This section follows a search for the biaxial strain in the (001) plane at which the longitudinal speed of sound of ScAl2GaN4 (P-42m) equals 8.11 km/s within 0.01 km/s, using PBEsol in Quantum ESPRESSO. The calculations can only be run at the following settings: 0, +1.2, +2.4 and +3.6 %.

The search begins at 0 %, where the value is 8.39 km/s. Since the first run, made at the end of the range, gave a value that was too high, every setting that could lower it lies on the same side. We take +2.4 % next and find 8.23 km/s. Drawing a straight line through the last two results, we expect the target near +4.2 %. We run the closest available setting, +3.6 %, and obtain 8.11 km/s. The result therefore meets the target of 8.11 km/s within the tolerance, and we end the search.